Find the share of As replaced by P at which Zn2AsBr (P2) has a lattice parameter b of 4.049 Å, within 0.007 Å. The runs use PBEsol in VASP 6.6.1. Runs are possible only at 0, 33.3, 66.7 and 100 %.

Run 1, at 100 %, gives 3.959 Å.

Result of the first run: too low, at the end of the range. Hence the search continues on the one remaining side, with 33.3 %, which gives 4.049 Å.

This matches 4.049 Å within the tolerance, which ends the search.